Find the share of Mo replaced by Fe at which Mo (bcc) has a volume per atom of 15.28 Å³, within 0.20 Å³. The runs use EAM in LAMMPS. The search is restricted to 0, 25, 50, 75 and 100 %, since no other settings can be run.

Start at 100 %: the result is 11.77 Å³. Too low already at the end setting: this leaves only the settings on one side. Trying 50 % next gives 13.64 Å³. A linear estimate gives about 6 %. The nearest setting that can be run is 0 %. It gives 15.63 Å³. The target lies between the results at 0 % and 50 %, so 25 %, between the two, comes next. It gives 14.67 Å³. The target 15.28 Å³ falls between the results for the adjacent settings 0 % and 25 %, and neither lies within the tolerance. The closest result is 15.63 Å³, for 0 %. A linear estimate gives about 9 %.